Which of these 11 crystals that contain silver comes to a product of resistivity and mean free path of 12.73 ×10⁻¹⁶ Ω m², within 0.20 ×10⁻¹⁶ Ω m²? Each is calculated in turn with PBEsol using GPAW. For each candidate, the volume per atom is already known from previous calculations:

| candidate | structure | volume per atom (Å³) |
|---|---|---|
| InAgAuSb | P3m1 | 22.39 |
| TiCu2Ag | I-4m2 | 13.94 |
| ScInAg2 | Heusler | 18.55 |
| Al4Ag | I4/m | 16.42 |
| Cu2Ag | I4/mmm | 13.25 |
| TiAl2Ag | I-4m2 | 15.99 |
| AgRh | P3m1 | 15.08 |
| AgRh3 | P4/mmm | 14.39 |
| CuAg3 | I4/mmm | 15.43 |
| InAg | C2/m | 19.95 |
| AgPt | P4/mmm | 15.73 |

For crystals that contain silver, previous calculations show a trend: the volume per atom and the product of resistivity and mean free path mostly rise together. A larger volume per atom therefore suggests a larger product of resistivity and mean free path.

The calculation for AgRh, the first candidate, gives 8.19 ×10⁻¹⁶ Ω m². The last value is too low. A larger volume per atom points to InAg, at 19.95 Å³, which gives 8.23 ×10⁻¹⁶ Ω m². Since the value falls short of the target, InAgAuSb follows, with a larger volume per atom of 22.39 Å³. It yields 12.76 ×10⁻¹⁶ Ω m². With a value this close to the target of 12.73 ×10⁻¹⁶ Ω m², this crystal is the answer, found after three runs.